The pressure at which the lattice parameter a of Pd (fcc) reaches 3.902 Å, within 0.006 Å, was sought by calculations at the PBE level with VASP. Calculations can be performed only at the following settings: 0, 5, 10 and 20 GPa.

The first run, at 0 GPa, gave 3.941 Å.

A value that is too high has been obtained up to this point. Since pressure usually shortens the lattice parameters, the setting 10 GPa is selected next, and the result is 3.874 Å.

According to a straight line through the last two runs, the target lies at about 5.8 GPa. The closest setting available, 5 GPa, gave 3.905 Å.

This lies within the tolerance, and the search is ended.